We want the biaxial strain in the (001) plane at which Hf2Au (I4/mmm) has a density of states near the Fermi level of 0.324 states/eV per atom, to within 0.005 states/eV per atom, and we find it with r2SCAN calculations in the unnamed plane-wave code. The possible settings are 0, +0.8, +1.6 and +2.4 %. Runs at other values are not an option.

A first calculation at 0 % yields 0.304 states/eV per atom.

The opening run sat at one end of the range of settings, and its value was too low. With only one direction left to explore, we move to +0.8 %, which produces 0.324 states/eV per atom. That is within the tolerance, so the search ends here after two runs.